Among 16 crystals of space group C222, one with a maximum zone-centre phonon frequency without LO shift of 132.66 cm⁻¹, within 10.00 cm⁻¹, is sought. Candidates are calculated one at a time with PET-MAD-S 1.6 in UPET. The table lists the volume per atom of each candidate, as obtained in earlier calculations.

| candidate | volume per atom (Å³) |
|---|---|
| In8CuAu | 23.8 |
| NbGa6W2 | 15.5 |
| AuPtSn8 | 24.8 |
| ZnGa8Pt | 18.5 |
| Zr2HfNbS8 | 22.6 |
| Al8Cu3Ru | 14.9 |
| Ge2BiSb3Te8 | 32.4 |
| SiGePb2 | 25.2 |
| Ba2YTaF12 | 15.4 |
| W2MoSi6 | 13.3 |
| SiGeSn2 | 22.6 |
| Ge2BiSb3Se8 | 26.8 |
| TiNb2Si6 | 14.3 |
| CuPdSn8 | 24.1 |
| Ta2NbGe6 | 16.0 |
| Mg3Cu5 | 14.0 |

For crystals of space group C222, earlier results link a larger volume per atom mostly to a lower maximum zone-centre phonon frequency without LO shift. The search uses this to choose candidates. For CuPdSn8, the first candidate, the maximum zone-centre phonon frequency without LO shift is 149.83 cm⁻¹. Too high. Next is AuPtSn8, whose volume per atom is larger at 24.8 Å³, giving 137.62 cm⁻¹. The value falls inside the tolerance, so the search stops with this crystal.